## Searching crystals of three elements for a target formation energy

We calculate the formation energy of 11 crystals of three elements with vdW-DF-cx in SIESTA 5.4.2, one candidate at a time, until one comes within 0.08 eV/atom of -0.50 eV/atom. The table below lists the mean atomic mass of each candidate, which is already known.

```
candidate  structure  mean atomic mass (u)
Mg2PBr           R3m                 39.87
NiCu4Ag2        I4mm                 75.52
HfPN3           Amm2                 50.30
MgPbO2        P4/nmm                 65.88
Mg3Zn2O5        R-3m                 28.37
Zr3CN2          C2/m                 52.28
Mg2PI            R3m                 51.62
Ta2VMn          P2/m                116.94
PdBrCl           R3m                 73.92
Sn4Se3S           Pm                 92.98
CoAgBi4       P2_1/c                167.12
```

Earlier results for crystals of three elements show that those with a higher mean atomic mass mostly have a higher formation energy. This guides which candidate to try next.

1. We start with Mg3Zn2O5, which gives -2.38 eV/atom.
2. Since we fell short, the next choice is Ta2VMn, with a higher mean atomic mass of 116.94 u. Its result is 0.03 eV/atom.
3. Drawing a straight line through the two latest results, we expect the target near a mean atomic mass of 97.46 u. The closest remaining candidate is Sn4Se3S (92.98 u), which gives -0.57 eV/atom.

This is the crystal we were looking for, and the search ends here.